Screening crystals of space group Fddd that contain carbon by formation energy

Which crystal, of 9 crystals of space group Fddd that contain carbon, reaches a formation energy of 0.15 eV/atom, within 0.02 eV/atom? Candidates are calculated singly with PBE+U in VASP.

The table lists the volume per atom of each candidate, taken from earlier calculations.

\begin{tabular}{lr}
\hline
candidate & volume per atom (Å³) \\
\hline
EuOs2C2 & 14.5 \\
EuIr2C2 & 14.7 \\
GdOs2C2 & 14.1 \\
Mn2CO4 & 10.1 \\
EuMn2C2 & 12.2 \\
EuPd2C2 & 15.2 \\
EuRu2C2 & 14.1 \\
GdPd2C2 & 14.6 \\
EuPt2C2 & 15.1 \\
\hline
\end{tabular}

Earlier results for crystals of space group Fddd that contain carbon show that those with a larger volume per atom mostly have a higher formation energy. This guides the choice of candidate.

1. The search starts with EuRu2C2, which gives -0.01 eV/atom.
2. Since the value is too low, EuOs2C2 is tried next for its larger volume per atom of 14.5 Å³. It gives 0.15 eV/atom.

The result lies within the tolerance, so this is the crystal being sought.